Finding the thickness of a film with (11-20) faces that gives CsGeBr3 (R3m) a chosen minimum direct gap

Using PBE in VASP, we vary the thickness of a film with (11-20) faces for CsGeBr3 (R3m) until its minimum direct gap comes to 2.921 eV, within 0.040 eV. The set of possible settings is limited to 4, 8, 12 and 16 Å.

At 8 Å, the first result is 2.580 eV. The value is below the target. Since one run gives no direction, we try 4 Å next, which gives 2.945 eV. This meets the target of 2.921 eV within the tolerance, so no further runs are needed. In total the search took two runs.